## Finding the share of Ga replaced by Al that gives Ga4In4Se5S3 (Pm) the effective electron mass we want

Which share of Ga replaced by Al gives Ga4In4Se5S3 (Pm) an effective electron mass of 0.110 mₑ, to within 0.004 mₑ? We find out by calculating with LDA in SIESTA. The runs are limited to 0, 25, 50, 75 and 100 %, and nothing in between.

We begin with 50 %, which gives 0.122 mₑ. That is too high, and one run doesn't tell us which way to go, so we try 75 % next, which gives 0.426 mₑ. We move away from the target with that step. So we turn around and try 25 %, which gives 0.111 mₑ. That is within the tolerance, so we stop here after three runs.